The target is a density of 9.701 g/cm³ for Co3Cu2 (Immm), within 0.005 g/cm³, and the variable to adjust is the strain along [100] under uniaxial stress. Each run was a calculation with LDA in VASP 6.6.1. Only a fixed set of settings was available for the calculations, namely -1.6, -0.8, 0, +0.8 and +1.6 %, so the answer has to be one of these.

Starting at 0 % gives a value of 9.738 g/cm³.

It is known that stretching a crystal usually lowers its density. As the result up to this point was too high, this pointed towards +0.8 %, which gave 9.711 g/cm³.

Since the last step did not go far enough, the next run was at +1.6 %, further on. The result is 9.684 g/cm³.

No setting gave a result within the tolerance. The target of 9.701 g/cm³ lies between the results for +0.8 % and +1.6 %, which are neighbouring settings, but neither is close enough. The nearer of the two is +0.8 %, with 9.711 g/cm³, and a straight line between the two results reaches the target at about +1.10 %.

The runs are set out below in the order they were done.

| strain (%) | density (g/cm³) |
|---|---|
| 0 | 9.738 |
| 0.8 | 9.711 |
| 1.6 | 9.684 |